We want the biaxial strain in the (001) plane at which Hg2SnSe4 (I-4) has a mean nearest-neighbour distance of 2.5789 Å, to within 0.0005 Å. The runs below use LDA in VASP. For this question, the choice is limited to -3, -2, -1 and 0 %, since those are the only settings at which runs are possible.

We start at 0 %. This gives 2.5826 Å.

The current value is too high, and stretching a crystal usually moves its atoms apart. This points to −2 % as the next setting. The run gives 2.5754 Å.

From a linear estimate through the last two points, the target should be reached at roughly −1.0 %. Running at the nearest setting, −1 %, gives 2.5791 Å.

That result is close enough to the target, and the search ends.

The runs described above are listed here in the order in which they were carried out.

```
strain (%),mean nearest-neighbour distance (Å)
0,2.5826
-2,2.5754
-1,2.5791
```